# Pressure as a means of setting the change in volume per atom of AlInGe (P6_3/mmc)

For AlInGe (P6_3/mmc), we seek the pressure that yields a change in volume per atom of -4.94 % to within 0.60 %, by means of PBEsol calculations in the unnamed plane-wave code. The settings considered here are limited to 2, 4, 6 and 8 GPa.

At 6 GPa, the first run returns -14.75 %.

With the result too low and only one point available, the trend cannot be inferred, so we also calculate at 2 GPa, obtaining -4.54 %.

This value meets the target within the tolerance, and no further calculations are required.

Interpolation between runs places the exact target of -4.94 % at approximately 2.16 GPa.